Locating a crystal with a chosen ionisation energy among single layers

Aim of this experiment: find, among 15 single layers, one with an ionisation energy of 9.189 eV (tolerance 0.100 eV). Method: LAK in VASP 6.6.1, one candidate after the other. All structures come from a preceding relaxation carried out with PBEsol.

The following table gives, for each candidate, the band gap as found in earlier calculations.

| candidate | band gap (eV) |
|---|---|
| PtSnTeSeS2 | 0.6 |
| ZnCdF4 | 4.7 |
| WMo2Te6 | 1.3 |
| NaAgBi2Cl8 | 2.1 |
| GeP | 2.3 |
| Pb2SO | 1.5 |
| WTe2 | 1.4 |
| W2MoTe6 | 1.3 |
| GeSe | 1.1 |
| Sc2SeS2 | 1.9 |
| Sb2Se3 | 1.2 |
| HgBiSeS2 | 1.1 |
| In8Te2Se5S | 2.3 |
| PtSnSe2S2 | 1.1 |
| CuTe2Cl | 1.1 |

To guide the choice, we rely on a trend seen in earlier results for single layers: where the band gap is larger, the ionisation energy is mostly higher as well. The first calculation, for WTe2, gives 4.630 eV. That is too low, so a crystal with a larger band gap is next: ZnCdF4, with a band gap of 4.7 eV. It gives 9.174 eV. This value matches the target of 9.189 eV, so the crystal is the one sought, and we stop here.